# Progress on matching a set minimum direct gap among crystals that contain aluminium

Which of 14 crystals that contain aluminium has a minimum direct gap of 5.25 eV, within 0.20 eV? To answer this, we calculated the minimum direct gap of the candidates one at a time, with HSE03 in VASP 6.6.1. We took the crystal structures as relaxed earlier with PBE. Below, each candidate appears with its mean atomic mass, which was available from the outset.

```
candidate,structure,mean atomic mass (u)
Sc2Al3GaN6,C2/m,27.05
AlP,wurtzite,28.98
AlIn3As4,P3m1,83.89
AlN,wurtzite,20.49
AlGa5As6,Cm,68.76
Al2GaAsP2,P3m1,43.43
AlAs,wurtzite,50.95
AlBN2,P3m1,16.45
AlInSbAs,R3m,84.62
TaNbAl2N4O2,P1,41.58
AlSb,wurtzite,74.37
Al4As3P,Cm,45.46
ScAlBi2O6,R3,58.59
AlInSbAs,Pmm2,84.62
```

Within crystals that contain aluminium, earlier results show the mean atomic mass and the minimum direct gap moving in opposite directions for the most part, with a higher mean atomic mass mostly meaning a smaller minimum direct gap, and this informed the order of the search.

A first calculation, for AlAs, yielded a minimum direct gap of 2.26 eV.

Since the value lay below the target, the next candidate was AlN, which has a lower mean atomic mass of 20.49 u, and its calculation returned 5.16 eV.

With this result the sought crystal had been found, and no further candidates were examined.